The density of states near the Fermi level of Cr2HF (P-4m2) is to be brought to 1.107 states/eV per atom, within 0.007 states/eV per atom. The required pressure is found by runs with PBEsol, done in Quantum ESPRESSO. For the structures, an earlier relaxation with PBE was used. Calculations can be carried out at 0, 1.5, 3 and 6 GPa, and at no other settings.

The starting point is 0 GPa. There, 1.250 states/eV per atom is found.

Too high a value was returned by the first run. That run had been made at an extreme setting. For this reason the remaining candidates all lie on one side, and 3 GPa is taken next. The result is 1.107 states/eV per atom.

The tolerance is met, so no further runs are needed.